The task is to determine the thickness of a film with (11-20) faces that brings the mean nearest-neighbour distance of BN (wurtzite) to 1.5253 Å within 0.0030 Å. All runs use PBE in GPAW 26.7.0. The accessible settings are limited to 5.1, 7.7, 10.2 and 12.8 Å.

A first calculation at 5.1 Å returns 1.4664 Å. The first run used an end setting of the range and the result was too low. Only settings on one side remain. The next run uses 7.7 Å, which gives 1.4999 Å.

The last step went in the right direction but not far enough. The next run is at 10.2 Å, further on. It gives 1.5166 Å. The step was too small. Going further, to 12.8 Å, gives 1.5267 Å. This is within tolerance of the target, and the search ends.